The aim was to find the biaxial strain in its plane at which the band gap of SnS (single layer) reached 1.29 eV, within 0.01 eV. This was determined by calculations with PBEsol in FLEUR MaX-R8.1. The calculations used structures that had previously been relaxed with LDA. No settings other than -1.5, 0, +1.5 and +3 % could be used for the runs.

The search began at 0 %, where the result was 1.26 eV. Being too low, the result called for a second run, since one run alone did not indicate the direction. At -1.5 %, the value was 1.16 eV. The change had been in the wrong direction, so a run at +1.5 %, on the other side, followed and gave 1.29 eV. This met the target of 1.29 eV within the tolerance, and no further runs were made.